## Worked exercise: setting the density of GeSnTe2 (R-3m) through the biaxial strain in the (0001) plane

Using PBEsol in VASP, we searched for the biaxial strain in the (0001) plane at which the density of GeSnTe2 (R-3m) equalled 6.546 g/cm³ within 0.008 g/cm³. Runs could be carried out only at -0.8, 0, +0.8 and +1.6 %, so the search was restricted to these settings.

Starting at +1.6 %, we found 6.432 g/cm³. The result so far was too low. Since stretching a crystal usually lowers its density, the next run used +0.8 %, which gave 6.488 g/cm³. Treating the last two results as lying on a straight line gave an estimate of about -0.03 %, so the next run was made at 0 %, yielding 6.544 g/cm³. The result was close enough to 6.546 g/cm³, within the tolerance, and the search stopped here.

Each of the runs above appears in the table below, listed in the order of calculation.

```
strain (%)  density (g/cm³)
1.6                   6.432
0.8                   6.488
0                     6.544
```